Which of 9 crystals of space group P-43m that contain antimony has a Debye temperature of 215 K, within 6 K? We answer this by calculating one candidate at a time with PET-OMAD-S in UPET.

Earlier calculations already give the mean nearest-neighbour distance for every candidate. These values are collected in the following table.

| candidate | mean nearest-neighbour distance (Å) |
|---|---|
| In4Sb3P | 2.68 |
| Mg4Ag4BiSb3 | 2.80 |
| In7Au4Sb | 2.83 |
| B4Sb3P | 2.10 |
| Mg3Sb2P4 | 2.63 |
| Al4Sb3P | 2.51 |
| In4SbP3 | 2.60 |
| Mg4Ag3PdSb4 | 2.74 |
| Mg4Ag4Bi3Sb | 2.84 |

For crystals of space group P-43m that contain antimony, earlier results indicate that the Debye temperature is mostly lower when the mean nearest-neighbour distance is larger. The next candidate is chosen with this in mind.

We begin with Al4Sb3P. Result: 305 K.

The value exceeds the target. A candidate with a larger mean nearest-neighbour distance is Mg4Ag3PdSb4 (2.74 Å), and its result is 215 K.

The search is complete: this is the crystal we were after, found after two runs.